The volume per atom of Ti7CN6 (R-3m) should come to 9.654 Å³, within 0.010 Å³. The strain along [0001] under uniaxial stress that achieves this is sought with PET-OMat-S in UPET. At -2.4, -1.2, 0, +1.2 and +2.4 % a run is possible, and at no other setting.

Run one: 0 %, giving 9.702 Å³. The value so far is too high. Since stretching a crystal usually gives it more volume, the next setting is −2.4 %. It gives 9.593 Å³.

A straight line through the last two runs reaches the target near −1.1 %. The nearest available setting is −1.2 %, which gives 9.649 Å³. Here the search ends, since the result is within the tolerance.